Volume per atom of YbMg2BiSb (P3m1) as a function of strain along [0001] under uniaxial stress

The aim is to find the strain along [0001] under uniaxial stress for which YbMg2BiSb (P3m1) has a volume per atom of 29.20 Å³, with a tolerance of 0.02 Å³. Each run is a calculation with PBE in VASP 6.6.1. Keep in mind that runs exist for -2.25, -1.5, -0.75 and 0 % only.

The first run, at 0 %, gives 29.34 Å³. We know that stretching a crystal usually gives it more volume. With the value too high, the next run uses -1.5 % and gives 29.08 Å³.

The last two runs, joined by a straight line, point to about -0.81 %. The nearest available setting is -0.75 %. It gives 29.21 Å³. This meets the target within the tolerance. In total the search took three runs.